Screening films with (110) faces by ionisation energy

We now seek, among 14 films with (110) faces, a crystal with an ionisation energy of 5.609 eV, allowing 0.200 eV. The ionisation energy is obtained with PBE in SIESTA for one candidate after another. A word on the structures: they were relaxed with PBEsol before the calculations reported here.

The following table gives, for each candidate, the band gap obtained in earlier calculations.

| candidate | crystal structure | film | band gap (eV) |
|---|---|---|---|
| SiGe(110) | zinc blende | 9.8 Å, H-capped | 1.163 |
| YSc2N3(110) | I4/mmm | 4.6 Å | 0.328 |
| Sc3AlInN5(110) | I4mm | 6.7 Å | 0.994 |
| GaN(110) | zinc blende | 11.1 Å | 1.647 |
| ZnSe2(110) | Pa-3 | 4.4 Å | 1.033 |
| TiO2(110) | C2/m | 10.7 Å | 2.784 |
| ZnBe3O4(110) | Amm2 | 5.1 Å | 3.305 |
| Zr3Sn3Se2S10(110) | – | 8 Å, Se at the surface | 0.717 |
| Al5P3N2(110) | – | 10 Å, N at the surface | 0.260 |
| SiO2(110) | rutile | 11.9 Å | 3.913 |
| Ca3BN3(110) | P4/mmm | 10.0 Å | 0.938 |
| Ge(110) | Ia-3 | 4.9 Å, H-capped | 1.540 |
| Li4PC2N3(110) | Amm2 | 6.0 Å | 3.116 |
| LuAuSn(110) | half-Heusler | 4.6 Å | 0.382 |

The choice is guided by what earlier results show for films with (110) faces: a larger band gap usually comes with a higher ionisation energy.

Starting with Sc3AlInN5(110), we find an ionisation energy of 3.631 eV. This is too low, so the next candidate should have a larger band gap: TiO2(110), with a band gap of 2.784 eV. It gives 7.196 eV. A straight line through the last two points meets the target at a band gap of about 1.987 eV. The nearest candidate left, GaN(110) with 1.647 eV, gives 5.628 eV. With this, the crystal that matches the target of 5.609 eV has been found.